Which of 12 crystals of space group P3m1 that contain nitrogen has a formation energy of −0.2528 eV/atom, within 0.0600 eV/atom? We calculate formation energy for one candidate at a time, at the PBEsol level with GPAW. Earlier calculations give the volume per atom of each candidate, as listed below.

| candidate | volume per atom (Å³) |
|---|---|
| Ta2CN | 13.3 |
| Al3In3Sb2N4 | 17.7 |
| HfTiNbN3 | 10.4 |
| NbVN2 | 11.6 |
| Al3In3P2N4 | 16.0 |
| Ti2Nb3WN6 | 10.0 |
| TiNbN2 | 12.3 |
| ZrTiWN3 | 10.3 |
| Ta2Nb3VN6 | 10.3 |
| CdSiN2 | 12.0 |
| HgSiN2 | 12.3 |
| HfTi2CN2 | 10.3 |

Guided by earlier results for crystals of space group P3m1 that contain nitrogen, in which a larger volume per atom mostly accompanies a higher formation energy, the search picks candidates accordingly.

First in line is HgSiN2, with a formation energy of 0.1271 eV/atom. Next is HfTiNbN3, whose volume per atom of 10.4 Å³ is smaller. Its result is −1.6586 eV/atom. A straight line through the last two results puts the target at a volume per atom of about 11.9 Å³. Closest among those left is CdSiN2 (12.0 Å³), which gives −0.1865 eV/atom. The linear estimate for volume per atom is about 11.9 Å³. Of the remaining candidates, NbVN2 (11.6 Å³) is nearest and returns −0.8943 eV/atom. The search concluded without a match. Based on the results obtained and the rule guiding the selection, the desired crystal should have a volume per atom between 11.6 Å³ and 12.0 Å³, yet none of the remaining untried candidates falls within this range. The closest computed value, −0.1865 eV/atom, was found for CdSiN2.